Screening crystals that contain aluminium for a given volume per atom

The aim is to find, among 9 crystals that contain aluminium, one whose volume per atom equals 23.4 Å³ within 0.5 Å³. Candidates are calculated one at a time with PBEsol, using VASP 6.6.1.

For each candidate, the mean atomic mass is available in advance, as listed below.

| candidate | mean atomic mass (u) |
|---|---|
| Al8CoCuRh2Ru4 (Cmmm) | 59.3 |
| AlGaIn4Sb6 (Cm) | 107.2 |
| Al3Ga2 (Immm) | 44.1 |
| AlIn3S4 (Pm) | 62.5 |
| YMgAl (P-62m) | 46.7 |
| Ti3AlN4 (P-43m) | 28.3 |
| Al5B2P7 (Imm2) | 26.7 |
| Zn2AlAgSe4 (I-42m) | 72.7 |
| ScAlGa2O6 (R-3) | 30.7 |

Earlier results for crystals that contain aluminium show that those with a higher mean atomic mass mostly have a larger volume per atom. This guides the choice of candidates.

For Al3Ga2, the first candidate, the volume per atom comes out as 16.6 Å³. The value is too low. We therefore turn to Zn2AlAgSe4, whose mean atomic mass is higher at 72.7 u, and obtain 23.2 Å³. This crystal is therefore the one sought, found after two runs.